Which biaxial strain in the (100) plane gives Nb2O5 (C2/m) the wanted band gap

The question is at which biaxial strain in the (100) plane the band gap of Nb2O5 (C2/m) reaches 2.250 eV, within 0.009 eV. I answered it with PBEsol calculations in VASP 6.6.1. Settings other than -1.5, -0.75, 0, +0.75 and +1.5 % cannot be run.

Run one, at 0 %: 2.159 eV.

The value is too low. With only one run the direction is unknown, so I tried −0.75 %, which gives 2.115 eV.

A straight line through the last two runs reaches the target at about +1.55 %. The nearest available setting is +1.5 %, which gives 2.244 eV.

The result is within the tolerance. The search is finished after three runs.